The biaxial strain in the (11-20) plane at which the in-plane stress of InSb (wurtzite) reaches -0.373 GPa, within 0.080 GPa, was determined from revPBE+D3(BJ) calculations performed with CP2K. No runs are possible at settings other than -1, -0.5, +0.5 and +1 %.

The first calculation, performed at +0.5 %, yielded 0.384 GPa. The value obtained so far was too high. Since more stretching needs more tensile stress, the search moved to -0.5 %, which gave -0.392 GPa. Agreement within the tolerance was thereby reached after two runs, and the search was ended. Exactly -0.373 GPa would be reached at approximately -0.476 %, as estimated by interpolation between the runs.